The search covers 13 crystals of the WC type. Its aim is a maximum zone-centre phonon frequency without LO shift of 355.84 cm⁻¹, within 10.00 cm⁻¹. Each step is one calculation with LDA in SIESTA.

Each candidate has a volume per atom from earlier calculations. These values are collected in the table.

```
candidate  volume per atom (Å³)
MgBi                      26.50
AgMo                      15.55
TaP                       15.18
TiC                       10.32
TaC                       11.09
TiAl                      15.77
NbC                       11.23
WN                         9.94
ZrHf                      21.21
CoAg                      13.36
MoC                       10.07
LiRh                      12.61
AgPt                      15.31
```

For crystals of the WC type, the volume per atom and the maximum zone-centre phonon frequency without LO shift tend to move in opposite directions. A larger volume per atom usually means a lower maximum zone-centre phonon frequency without LO shift. The search uses this pattern.

For NbC, the first candidate, the maximum zone-centre phonon frequency without LO shift is 538.24 cm⁻¹. This is above the target. The next candidate should have a larger volume per atom. The choice is TiAl (15.77 Å³), which gives 353.69 cm⁻¹. This crystal meets the target of 355.84 cm⁻¹. The search ends here.